Finding the pressure that gives ZnSe (zinc blende) a chosen volume per atom

Our goal: tune the pressure until the volume per atom of ZnSe (zinc blende) comes to 21.803 Å³, to within 0.030 Å³. Each run is a PBEsol+SOC calculation done in VASP. Keep in mind that runs are possible only at 0, 0.5, 1 and 2 GPa, and at no other setting.

First we try 0 GPa. The result is 22.430 Å³. Here the physics tells us where to go: pressure lowers the volume per atom. Our value is too high, so we step to 0.5 GPa and get 22.261 Å³. From the last two runs, a linear estimate says about 1.86 GPa. We go to 2 GPa, as close as we can get, and the result is 21.796 Å³. This result is close enough to the target of 21.803 Å³, which ends the search.